In this example we had 11 crystals that contain yttrium and wanted to find one with a density of 8.118 g/cm³, within 0.200 g/cm³. We calculated the density with SevenNet-l3i5+D3(BJ) in SevenNet, one candidate at a time. The mean atomic mass of each candidate was known beforehand and is listed below.

```json
[
  {"candidate": "Y2SiGeO7 (C2/m)", "mean atomic mass (u)": 36},
  {"candidate": "YTaPb2O6 (Amm2)", "mean atomic mass (u)": 78},
  {"candidate": "YScF6 (C2)", "mean atomic mass (u)": 31},
  {"candidate": "Y3AlN4 (R-3m)", "mean atomic mass (u)": 44},
  {"candidate": "Y2O3 (R-3c)", "mean atomic mass (u)": 45},
  {"candidate": "NdLu2YO6 (R32)", "mean atomic mass (u)": 68},
  {"candidate": "Y2AlGa3In2O12 (R3)", "mean atomic mass (u)": 42},
  {"candidate": "RbYF4 (R-3m)", "mean atomic mass (u)": 42},
  {"candidate": "YInF6 (P4/mmm)", "mean atomic mass (u)": 40},
  {"candidate": "YAlN2 (P-6m2)", "mean atomic mass (u)": 36},
  {"candidate": "YTaCl8 (P2)", "mean atomic mass (u)": 55}
]
```

Our choice was guided by earlier results for crystals that contain yttrium. In those, a higher mean atomic mass had mostly come with a higher density.

The first candidate was Y3AlN4, and its density came out as 5.607 g/cm³.

This was too low, so next we chose a crystal with a higher mean atomic mass: NdLu2YO6, whose mean atomic mass is 68 u. It gave 8.027 g/cm³.

This crystal met the target of 8.118 g/cm³ within the tolerance, so we stopped.